Tuning the density of GaAlN2 (P3m1) through the strain along [0001] under uniaxial stress

The aim is to find the strain along [0001] under uniaxial stress at which the density of GaAlN2 (P3m1) reaches 4.72 g/cm³, within 0.01 g/cm³. Calculations with r2SCAN in VASP are used to answer this. Runs can be performed at 0, +1, +2 and +3 %, and at no settings in between.

Starting from 0 %, the first result is 4.74 g/cm³.
At this point the result is too high. It is known that stretching a crystal usually lowers its density. This points the search toward +1 %, where the value is 4.72 g/cm³.
The value is close enough to the target, and the search ends after two runs.